Our aim is an ionisation energy of 7.75 eV for MgF2 (rutile), within 0.01 eV, by choosing the thickness of a film with (001) faces. We find the right setting through PBEsol calculations done with VASP. Calculations can be run only at the settings 4.6, 7.6, 10.7 and 13.7 Å.

We begin at 10.7 Å, which gives 7.80 eV. That lies above the target. To see which direction helps, we add a run at 4.6 Å, and obtain 7.52 eV. The results at 4.6 Å and 10.7 Å bracket the target. A run at 7.6 Å, in between, gives 7.75 eV. This value is close enough to the target, so the search is finished.